Suppose we need Ni3PtSi4 (R3) with a lattice parameter c of 7.990 Å, within 0.009 Å. Which share of Si replaced by Al achieves this? Calculations with PBE in CP2K will tell. Calculations are available only at the following settings: 0, 6.25, 12.5 and 25 %.

At 6.25 %, the first result is 8.047 Å.

So far the value is above the target. A second point at 25 % gives 8.168 Å.

The last step took us away from the target. At 0 %, on the other side, the result is 7.996 Å.

This is within the tolerance, so the search ends.